For GaAl3N4 (Pm), the biaxial strain in the (010) plane giving an in-plane stress of 7.80 GPa within 0.80 GPa is located with PBEsol calculations in VASP. The accessible settings are limited to -2, -1, +1 and +2 %.

The first run, at -1 %, gives -3.97 GPa.
Because more stretching needs more tensile stress, a value that is too low calls for +2 %. This gives 7.88 GPa.
The result matches the target of 7.80 GPa within tolerance, and no further runs are needed.